At which number of layers does the minimum direct gap of HfSeS (P-3m1) come to 3.186 eV, within 0.005 eV? This is determined with PBE0@PBE in GPAW 26.7.0. The structures had been relaxed with PBE+D3(BJ) before these calculations. Runs exist for 1, 2, 3 and 4 layers and for no other setting.

A first run at 2 layers gives 3.214 eV. The value is too high. Since a single run gives no direction, a second run follows at 3 layers, giving 3.184 eV. The target of 3.186 eV is thus met within tolerance, after two runs.